The density of states near the Fermi level of TiRh (P4/mmm) versus the biaxial strain in the (001) plane, and where it meets the target

To find the biaxial strain in the (001) plane at which the density of states near the Fermi level of TiRh (P4/mmm) comes to 1.26 states/eV per atom (within 0.01 states/eV per atom), I ran PBE calculations in FLEUR. The crystal structures had been relaxed with r2SCAN before these calculations. Keep in mind that calculations could only be done for 0, +1.2, +2.4 and +3.6 %.

At +3.6 %, the first calculation comes out at 1.35 states/eV per atom. With the first run at the end of the range already too high, the search could only move one way. Running +1.2 % gave 1.26 states/eV per atom. Done: +1.2 % gives 1.26 states/eV per atom, close enough to 1.26 states/eV per atom, after two runs.